The question for MgGeN2 (Pna2_1) is at which biaxial strain in the (001) plane its band gap reaches 2.81 eV, within 0.01 eV. We answer it with PBEsol+D3 calculations in SIESTA. Runs exist for -2.25, -1.5, -0.75 and 0 % and for no other settings, so the question has to be answered on this grid.

A first calculation at 0 % yields 2.71 eV. Since the first run, made at the end of the range, gave a value that was too low, every setting that could raise it lies on the same side. We take -1.5 % next and find 2.84 eV. Since the results at -1.5 % and 0 % bracket the target, we choose -0.75 %, which lies between them, and obtain 2.81 eV. This result is close enough to the target of 2.81 eV, and the search stops after three runs.